We want the biaxial strain in the (001) plane at which the in-plane stress of GaInO3 (C2/m) reaches -2.0 GPa, within 0.4 GPa. PBEsol calculations in VASP answer this. We can run the calculation only at -1.6, -0.8, +0.8 and +1.6 %.

We begin with -1.6 %. This gives -4.4 GPa. Our current result is too low. Because more stretching needs more tensile stress, we choose -0.8 % next. That run gives -2.2 GPa. This lies within the tolerance of the target, so the search ends.